Calculations with HSE06 in the unnamed code, one candidate at a time, look for a band gap of 5.81 eV within 0.20 eV among 13 crystals that contain scandium. Crystal structures relaxed with PBEsol before these calculations. The candidates with their known mean atomic mass:

| candidate | structure | mean atomic mass (u) |
|---|---|---|
| Sc2GaCo | P4/mmm | 55 |
| Sc2O3 | R-3 | 28 |
| ScGa2N3 | Imm2 | 38 |
| La2ScAlO6 | P4/mmm | 45 |
| LiScO2 | P4_12_12 | 21 |
| Ba2ScTaO6 | P4/mmm | 60 |
| Cs2ScInBr6 | Fm-3m | 91 |
| ScGa2In3N6 | Cm | 51 |
| Sc4TeSeC2 | R3m | 51 |
| ScAl2GaN4 | Cm | 28 |
| Sc2GaN3 | P-3m1 | 34 |
| LuScAl2O6 | I-42m | 37 |
| YScTa2O8 | Cm | 52 |

Previous results for crystals that contain scandium mostly pair a higher mean atomic mass with a smaller band gap, and candidates are chosen accordingly. Starting with Ba2ScTaO6: band gap 2.44 eV. Below the target, so a lower mean atomic mass is tried next. Sc2O3, at 28 u, gives 5.98 eV. Close enough to 5.81 eV, so this is the crystal sought.